## Tuning the minimum direct gap of Al4Bi2O9 (Pbam) by biaxial strain in the (001) plane

The question is at which biaxial strain in the (001) plane the minimum direct gap of Al4Bi2O9 (Pbam) reaches 2.549 eV, within 0.006 eV. We answer it with PBEsol calculations in VASP 6.6.1. For this question, the choice is limited to -2.25, -1.5, -0.75 and 0 %, since those are the only settings at which runs are possible.

We start at 0 %. This gives 2.679 eV. Starting from an extreme setting, the first result was too high. Settings on that side are exhausted by definition, so we move inward to -1.5 %. The result there is 2.594 eV. The last two runs suggest, by a straight line, a setting of about -2.29 %. At -2.25 %, the closest available, the result is 2.550 eV. This is acceptably close to the target of 2.549 eV, so the search is complete.